Finding the biaxial strain in the (0001) plane that gives C (P6_3/mmc) a target mean nearest-neighbour distance

At what biaxial strain in the (0001) plane does the mean nearest-neighbour distance of C (P6_3/mmc) reach 1.4447 Å, to within 0.0020 Å? This is answered with a series of r2SCAN+rVV10 calculations in the unnamed plane-wave code. Calculations can be carried out only at 0, +1, +2 and +3 %, so any answer is restricted to these settings.

Starting at +1 % gives a value of 1.4318 Å.

Because stretching a crystal usually moves its atoms apart and the current value is too low, the workflow selects +2 % as the next setting. It returns 1.4460 Å.

The result is close enough to 1.4447 Å, and the search stops here after two runs.

An interpolation between the runs puts the exact target of 1.4447 Å at roughly +1.91 %.